The question is which of 11 crystals of space group Cmmm has a formation energy of -1.762 eV/atom, within 0.090 eV/atom. The formation energy is calculated with r2SCAN in VASP 6.6.1, one candidate at a time.

Based on earlier calculations, the candidates have the following mean nearest-neighbour distance:

| candidate | mean nearest-neighbour distance (Å) |
|---|---|
| NbW7 | 2.74 |
| VIrO4 | 1.93 |
| Al2In2SbAs2P | 2.71 |
| RuWO4 | 1.96 |
| TaWO4 | 1.99 |
| Mo5B6 | 2.05 |
| Al4CoNiPt2 | 2.52 |
| NbSi3C4 | 2.04 |
| TiSiO4 | 1.82 |
| HfSnSe4 | 2.64 |
| IrWO4 | 1.97 |

Going by earlier results for crystals of space group Cmmm, those with a larger mean nearest-neighbour distance mostly have a higher formation energy. This guides which one to try. The first candidate is NbSi3C4, and its formation energy comes out as 0.397 eV/atom. Too high. Moving to a smaller mean nearest-neighbour distance, the next candidate is TiSiO4 at 1.82 Å, giving -3.075 eV/atom. The last two results, joined by a straight line, reach the target at a mean nearest-neighbour distance of about 1.90 Å. So next is VIrO4, with 1.93 Å, giving -1.776 eV/atom. Close enough: this is the crystal that was wanted.